## Setting the lattice parameter a of CaBr2 (Pnnm) by share of Br replaced by I

Sought here is the share of Br replaced by I at which CaBr2 (Pnnm) attains a lattice parameter a of 6.81 Å, within 0.01 Å, as calculated with PET-OMat-S in UPET. Calculations can only be run at 0, 12.5, 62.5, 75 and 100 %.

The first run, at 12.5 %, gives 6.83 Å. This is above the target, and one run does not show which way to go, so a second run is made at 62.5 %. It gives 7.11 Å.

At 0 %, on the opposite side, the result is 6.77 Å. Although 6.81 Å lies between the results for 0 % and 12.5 %, two neighbouring settings, neither is within the tolerance, and the search stops without a match. The nearer is 12.5 %, giving 6.83 Å. Linear interpolation between them reaches the target at about 8 %.

In the table that follows, each run is given in the order in which it was performed.

| share replaced (%) | a (Å) |
|---|---|
| 12.5 | 6.83 |
| 62.5 | 7.11 |
| 0 | 6.77 |